For InAlN2 (R3m), the biaxial strain in the (0001) plane is varied until the c-axis lattice thermal conductivity at 300 K reaches 63.80 W/(m K) within 0.50 W/(m K). Each run is a PET-OMAD-S calculation in UPET 0.3.1. No values are stored for settings other than -1.6, -0.8, 0, +0.8 and +1.6 %.

At 0 %, the starting run gives 61.54 W/(m K). At this point the value is too low. To find out which way to go, a run at +0.8 % is added, and it gives 57.85 W/(m K). Drawing a straight line through the last two results puts the target near -0.49 %. The closest setting on offer, -0.8 %, gives 63.58 W/(m K). Since this lies within the tolerance of the target, no further runs are needed.

The table below lists every run described above, in the order in which they were made.

```json
[
  {"strain (%)": 0, "c-axis lattice thermal conductivity at 300 K (W/(m K))": 61.54},
  {"strain (%)": 0.8, "c-axis lattice thermal conductivity at 300 K (W/(m K))": 57.85},
  {"strain (%)": -0.8, "c-axis lattice thermal conductivity at 300 K (W/(m K))": 63.58}
]
```